# Picking from crystals of space group P-6m2 that contain fluorine by effective electron mass

Among 10 crystals of space group P-6m2 that contain fluorine I want to find one with an effective electron mass of 0.421 mₑ, within 0.010 mₑ. The effective electron mass is computed with r2SCAN in VASP for one candidate after another. From earlier calculations I already know the minimum direct gap of each candidate:

| candidate | minimum direct gap (eV) |
|---|---|
| SrAgCO3F | 2.321 |
| KCdGeO3F | 1.523 |
| RbCdCO3F | 2.382 |
| RbCaCO3F | 4.965 |
| KCdCO3F | 2.624 |
| KZnCO3F | 2.087 |
| KBaGeO3F | 3.378 |
| RbSrCO3F | 4.756 |
| NaZnCO3F | 2.816 |
| NaSrCO3F | 4.159 |

Earlier results tell me that, for crystals of space group P-6m2 that contain fluorine, the effective electron mass mostly follows the minimum direct gap. This guides which candidate I try next.

1. For NaSrCO3F, the first candidate, I find 0.664 mₑ.
2. Since the value lies above the target, I choose a crystal with a smaller minimum direct gap. This is KZnCO3F (2.087 eV), which gives 0.423 mₑ.

This is near enough to 0.421 mₑ, and I take this crystal as the one sought.